For BiSb3Te6 (single layer), the biaxial strain in its plane giving a band gap of 0.973 eV within 0.005 eV is located with HSE06 calculations in VASP. The crystal structures were relaxed with PBEsol before these calculations. Runs are restricted to 0, +0.5, +1 and +1.5 %, and no other settings can be used.

A first run is made at 0 %, giving 1.085 eV. With the end of the range already tried and found too high, the remaining settings all lay on one side. Of these, +0.5 % was chosen next. It gave 1.084 eV. Not far enough yet. The next run is made further on, at +1 %, and gives 1.033 eV. A straight line through the last two runs reaches the target at about +1.59 %. The nearest available setting is +1.5 %, which gives 0.975 eV. The target of 0.973 eV is thus met within the tolerance, and the search is concluded after four runs.

The runs are summarised in the following table, in order of execution.

```
strain (%)	band gap (eV)
0	1.085
0.5	1.084
1	1.033
1.5	0.975
```